Picking one of the sheets that contain sulfur by its electron affinity

Goal: find which of 13 sheets that contain sulfur has an electron affinity of 2.872 eV, within 0.070 eV. We calculate the electron affinity one candidate at a time with PBE0@PBE in GPAW. We take structures that were relaxed beforehand with PBE+D3(BJ), not with the method of these calculations. Below, the table gives each candidate with its band gap from earlier calculations.

```
candidate                 form  band gap (eV)
P2S3                  2 layers            3.6
WMoS4                 2 layers            2.4
SbAsTe2S              3 layers            1.2
Hf2SnSe3S3            2 layers            1.8
GaS                   4 layers            3.1
SnS2              single layer            3.1
ZrHf3Se4S4        single layer            2.2
Sb2S3             single layer            2.4
Sn3Se2S4              2 layers            2.2
In8Te2Se5S        single layer            2.9
BiSbTe2S          single layer            1.8
WSeS              single layer            3.0
InS         parallel, S over S            3.0
```

The choice follows a trend from earlier results: in sheets that contain sulfur, the band gap and electron affinity mostly move in opposite directions, so a larger band gap points to a smaller electron affinity. First candidate: Hf2SnSe3S3. Its electron affinity comes out at 4.931 eV. Since the value is too high, we try P2S3, which has a larger band gap (3.6 eV). Result: 2.825 eV. This is the crystal we want, and the search ends.